To identify which of 12 films that contain iron reaches a net spin moment per atom of 0.648 μB within 0.060 μB, the net spin moment per atom is calculated candidate by candidate with PBE as implemented in GPAW 26.7.0. For each candidate, the density of states near the Fermi level obtained in earlier calculations is given in the table below.

```
candidate,crystal structure,film,DOS within 0.2 eV of the Fermi level (states/eV per atom)
FeNiCu3(001),–,"11 Å, Fe at the surface",0.72
Fe4Ni3(110),C2/m,3.9 Å,1.07
AlFe3(110),Fm-3m,8.1 Å,1.00
Fe2CoNiB2(110),Fmm2,7.2 Å,0.78
Fe3Ge(111),Cu3Au type,4.2 Å,1.10
MnFeNi2(110),P4/mmm,3.7 Å,0.98
FeNi(100),P4/nmm,6.2 Å,1.09
VFeB2(010),Amm2,6.0 Å,0.73
Fe2CoNi(001),Cmcm,8.2 Å,0.90
Fe2Co(110),Cmme,4.6 Å,1.05
Fe3Si2Pb(10-10),–,"7 Å, Pb at the surface",0.99
Ta5Fe4Ni6(110),–,"11 Å, Fe at the surface",0.90
```

The choice of candidates was guided by earlier results for films that contain iron, according to which those with a higher density of states near the Fermi level mostly show a larger net spin moment per atom.

For Fe4Ni3(110), the first crystal calculated, the net spin moment per atom comes out as 1.906 μB. This result is too high, so a crystal with a lower density of states near the Fermi level is taken next: Fe2CoNiB2(110), with a density of states near the Fermi level of 0.78 states/eV per atom. It gives 0.940 μB. The result lies above the target. Accordingly, FeNiCu3(001), whose density of states near the Fermi level of 0.72 states/eV per atom is lower, is calculated next and gives 0.680 μB. This crystal is therefore the one that was sought, and the search was concluded after three runs.